The question is at which strain along [1-100] under uniaxial stress the volume per atom of CuCSN (P6_3mc) reaches 16.49 Å³, within 0.01 Å³. Calculations with PBEsol in VASP 6.6.1 answer it. Only the settings -2.4, -1.6, -0.8 and 0 % are available for runs.

Starting at 0 % gives a value of 16.65 Å³. The value so far is too high. It is known that stretching a crystal usually gives it more volume. The next setting is chosen on the side this points to. That setting is −1.6 %. It gives 16.55 Å³. Drawing a straight line through the last two results gives about −2.56 %. The closest setting available is −2.4 %. It yields 16.49 Å³. This value counts as a match for the target of 16.49 Å³. The search ends here.